# Adjusting pressure to reach a set mean nearest-neighbour distance for Ga3BP2N2 (P3m1)

Runs with r2SCAN in the unnamed plane-wave code are used to locate the pressure at which the mean nearest-neighbour distance of Ga3BP2N2 (P3m1) equals 1.9636 Å, within 0.0020 Å. Settings that can be run are limited to 0, 3, 6, 9 and 12 GPa.

The first calculation, at 0 GPa, yields 1.9848 Å.
Current value: too high. Since pressure usually brings the atoms closer together, the next setting is 3 GPa. Result: 1.9731 Å.
The last two runs, joined by a straight line, put the target near 5.4 GPa. At 6 GPa, the nearest setting, the result is 1.9625 Å.
That meets the target 1.9636 Å within tolerance. Search stopped after three runs.

The table gives every run in order of execution.

| pressure (GPa) | mean nearest-neighbour distance (Å) |
|---|---|
| 0 | 1.9848 |
| 3 | 1.9731 |
| 6 | 1.9625 |